To find the biaxial strain in the (0001) plane that brings the volume per atom of ThGa2 (P6/mmm) to 22.578 Å³ within 0.040 Å³, runs with PET-OMat-S in UPET are made at several settings. Runs could be performed at -1.5, -0.75, 0, +0.75 and +1.5 % and at no other settings.

At 0 %, the first run yields 22.381 Å³. The value so far was too low. Since stretching a crystal usually gives it more volume, the next run moved to +1.5 %, which gave 22.699 Å³. By a linear estimate from the last two runs, the target lies at about +0.93 %. At +0.75 %, the nearest setting available, the value is 22.574 Å³. Since this is within the tolerance of the target value, the search was complete after three runs.